At what biaxial strain in the (0001) plane does the volume per atom of Ge2SnTe2Se (P3m1) come to 26.553 Å³? A result within 0.030 Å³ is accepted, and each run is made with PET-OMAD-S in UPET 0.3.1. The settings at which a calculation may be performed are restricted to -1.5, -0.75, 0, +0.75 and +1.5 %.

The search is begun at 0 %, where 26.273 Å³ is found.

The next setting is fixed by the observation that stretching a crystal usually gives it more volume. As the present value is too low, the run is made at +1.5 %. It gives 26.557 Å³.

Since this lies within the tolerance, no further run is needed.

If the results are interpolated, exactly 26.553 Å³ is expected at about +1.479 %.